Among 9 films that contain titanium, we look for a density of states near the Fermi level of 0.25 states/eV per atom, within 0.03 states/eV per atom, and run PBE in the unnamed code on one candidate at a time.

The table below lists the mean nearest-neighbour distance of every candidate from earlier calculations.

| candidate | crystal structure | film | mean nearest-neighbour distance (Å) |
|---|---|---|---|
| TiCu2W(001) | – | 12 Å, W at the surface | 2.602 |
| HfTiCN(11-20) | R3m | 4.7 Å | 2.104 |
| TiS(10-10) | NiAs type | 8.5 Å | 2.398 |
| Ti5Nb(010) | Cm | 5.7 Å | 2.703 |
| TiTaSi4(110) | C2/m | 3.4 Å | 2.446 |
| TiFeB2(100) | Pmn2_1 | 6.0 Å | 1.962 |
| TiZn2Ni2Au(110) | P4mm | 6.3 Å | 2.510 |
| Hf2TiWC4(010) | C2/m | 4.8 Å | 2.138 |
| Hf2TiCN2(110) | I4/mmm | 8.9 Å | 2.143 |

The search draws on earlier results for films that contain titanium, in which the density of states near the Fermi level is mostly higher where the mean nearest-neighbour distance is larger. Our first calculation, on TiCu2W(001), returns 0.92 states/eV per atom. Since the value lies above the target, we choose a smaller mean nearest-neighbour distance and calculate Hf2TiCN2(110) (2.143 Å), which gives 0.23 states/eV per atom. That matches the target of 0.25 states/eV per atom, and the search stops after two runs.